### A crystal with the wanted Debye temperature among crystals of space group C2

Which of these 10 crystals of space group C2 has a Debye temperature of 275.2 K, within 10.0 K? I calculated the Debye temperature one candidate at a time with MACE-MPA-0+D3(BJ) in MACE 0.3.16.

The table lists the volume per atom of each candidate, known from previous calculations.

| candidate | volume per atom (Å³) |
|---|---|
| YScHf2O7 | 15.2 |
| LuInSi2O7 | 12.4 |
| Pb2CO6 | 12.2 |
| Al3As2PO12 | 13.6 |
| ScHf2AlO7 | 12.5 |
| ZnCdP2O7 | 11.7 |
| La4SeSO12 | 14.0 |
| SnSiO4 | 17.9 |
| AlGaCu2Te2Se2 | 24.2 |
| Ge2SnS6 | 23.7 |

Past results on crystals of space group C2 point one way. A larger volume per atom usually comes with a lower Debye temperature, and that helps decide what to try. ZnCdP2O7 goes first and comes out at 459.9 K. Too high. Going to a larger volume per atom, I picked SnSiO4 (17.9 Å³), which gives 274.3 K. This result fits, so this crystal is the answer and the search ends.